The question is at which biaxial strain in the (001) plane the volume per atom of SiGe3O8 (P2) reaches 9.24 Å³, within 0.01 Å³. I answer it with rigid-ion Morse calculations in LAMMPS. My calculations are restricted to the settings -1, -0.5, 0, +0.5 and +1 %, so I cannot evaluate any value in between.

My first calculation is at 0 %, with a result of 9.13 Å³. So far the value is too low. It is known that stretching a crystal usually gives it more volume. I therefore choose +0.5 % as the next setting and obtain 9.18 Å³.

A straight line through the last two runs reaches the target at about +1.10 %. The nearest available setting is +1 %, which gives 9.24 Å³. This is within the tolerance, so I stop here.